## A target minimum direct gap sought within crystals of space group Pna2_1

The question addressed here is which of 8 crystals of space group Pna2_1 reaches a minimum direct gap of 3.20 eV, with a tolerance of 0.06 eV. It is answered by calculating the minimum direct gap with LDA in CP2K, candidate by candidate.

The table below shows the volume per atom of each candidate, as obtained in earlier calculations.

| candidate | volume per atom (Å³) |
|---|---|
| MgSiP2 | 20.499 |
| MgSiSb2 | 29.340 |
| MgSiAs2 | 22.991 |
| MgSiN2 | 10.484 |
| CdSiN2 | 11.576 |
| MgZnO2 | 11.646 |
| MgSnN2 | 13.558 |
| ZnGeN2 | 10.957 |

Previous results for crystals of space group Pna2_1 suggest that the minimum direct gap is mostly smaller when the volume per atom is larger, and the candidates are chosen accordingly. Calculated first, MgSnN2 gives a minimum direct gap of 1.58 eV. This lies below the target. With its smaller volume per atom of 10.484 Å³, MgSiN2 is calculated next and gives 4.66 eV. A linear estimate from the two most recent results places the target near a volume per atom of 11.941 Å³. The closest remaining candidate is MgZnO2 (11.646 Å³), which yields 1.99 eV. From the last two results, a linear estimate suggests a volume per atom of about 11.119 Å³. The nearest candidate still available is ZnGeN2, with a volume per atom of 10.957 Å³. It returns 2.30 eV. The search ends here without a match. Judging by the results obtained so far and by the rule that guided the search, the crystal sought should have a volume per atom between 10.484 Å³ and 10.957 Å³, yet none of the candidates not yet computed falls within that interval. The closest value found was that of ZnGeN2, at 2.30 eV.